It is to be determined at which pressure the mean nearest-neighbour distance of Sr2CaMoO6 (Fm-3m) is 2.127 Å, with a tolerance of 0.002 Å. PBEsol calculations in Quantum ESPRESSO 7.5 are used for this. For this question, results can be obtained at 0, 2, 4, 6 and 8 GPa only.

A first run was made at 0 GPa, giving 2.133 Å. Because pressure usually brings the atoms closer together, a value that is too high indicates on which side the next setting should lie. The run is therefore made with 4 GPa. It gives 2.117 Å. Drawing a straight line through the last two results gives about 1.5 GPa for the target. At 2 GPa, the nearest setting available, 2.124 Å was found. The target of 2.127 Å lies between the results for 0 GPa and 2 GPa, which are neighbouring settings, but neither result is within the tolerance. The closest result, 2.124 Å, is obtained with 2 GPa. A straight line between the two results reaches the target at about 1.3 GPa.